### Screening crystals of space group Cmc2_1 for a target minimum direct gap

We want to find, among 11 crystals of space group Cmc2_1, one whose minimum direct gap is 3.36 eV to within 0.20 eV. Each candidate is calculated in turn with PBEsol in Quantum ESPRESSO 7.5.

Earlier calculations already give the mean nearest-neighbour distance of each candidate, as listed in the table below.

```
candidate   mean nearest-neighbour distance (Å)
BaSrHgP2                                  2.821
Ba2InSbS5                                 2.644
Ti2SN2                                    1.967
YAl2N3                                    1.948
Si2N2O                                    1.670
BaZnF4                                    2.109
NaSi2N3                                   1.832
Al4CO4                                    1.808
Ba2YGaS5                                  2.581
Ba2InSbSe5                                2.774
Ba2InSbTe5                                2.985
```

For crystals of space group Cmc2_1, earlier results suggest that the mean nearest-neighbour distance and the minimum direct gap mostly move in opposite directions, so those with a larger mean nearest-neighbour distance tend to have a smaller minimum direct gap. This guides the choice. The first candidate is Ba2InSbTe5, and its minimum direct gap comes out as 0.79 eV. Below target. A candidate with a smaller mean nearest-neighbour distance is taken: BaZnF4, mean nearest-neighbour distance = 2.109 Å, giving 4.65 eV. The target lies below this value. The next crystal should have a larger mean nearest-neighbour distance, and Ba2YGaS5, at 2.581 Å, is chosen. Its result is 1.56 eV. The search ends here without a match. Going by the results so far and the rule that guided the search, the crystal we are after should have a mean nearest-neighbour distance between 2.109 Å and 2.581 Å, but none of the candidates we have not yet tried falls in that range. The closest result came from BaZnF4, at 4.65 eV.